## Finding the pressure at which Si3Ge (P3m1) reaches a target density

We sought the pressure at which the density of Si3Ge (P3m1) reaches 3.16 g/cm³, within 0.01 g/cm³, using Tersoff calculations in LAMMPS 22 Jul 2025. Within this study, runs can be made at 0, 2, 4 and 8 GPa and at no other setting.

Our initial setting of 4 GPa gives 3.28 g/cm³. At this stage the result was too high. It is known that pressure raises the density, so 2 GPa was chosen next, giving 3.22 g/cm³. The linear estimate from the last two runs is about 0.0 GPa. Choosing the nearest setting, 0 GPa, gives 3.16 g/cm³. This lies within the tolerance, and the search for 3.16 g/cm³ ended after three runs.